This section searches 9 crystals of space group P-3m1 for a crystal with an effective hole mass of 1.084 mₑ, allowing a deviation of 0.060 mₑ. Calculations with r2SCAN+D3(BJ) in the unnamed plane-wave code are carried out for one candidate after another. From earlier calculations, the minimum direct gap is known for every candidate. The values are shown below.

```
candidate,minimum direct gap (eV)
LaLuAl2O6,4.41
Zn2Al2Se5,1.01
LaAl2BiO6,3.02
AlInCu2Se4,1.14
AlInCu2S4,1.53
ScGaAu2S4,1.28
ScGaAu2Se4,0.43
Al2Cd2Se5,1.08
LaScAl2O6,4.22
```

Earlier results for crystals of space group P-3m1 indicate that the minimum direct gap and the effective hole mass mostly rise together. Candidates with a larger minimum direct gap are therefore expected to have a larger effective hole mass. The first candidate is ScGaAu2Se4, whose effective hole mass comes out as 0.474 mₑ. This is too low, so the next candidate should have a larger minimum direct gap: AlInCu2S4, with 1.53 eV. It gives 0.746 mₑ. The last two results, joined by a straight line, indicate a minimum direct gap of about 2.90 eV. The next candidate is therefore LaAl2BiO6, whose minimum direct gap of 3.02 eV is closest, and the calculation gives 1.986 mₑ. The interval from 1.53 eV to 3.02 eV is where, according to the results and the guiding rule, the minimum direct gap of the wanted crystal should lie. None of the candidates not yet computed falls inside it, and the search therefore ended without a result. Its closest approach was AlInCu2S4, at 0.746 mₑ.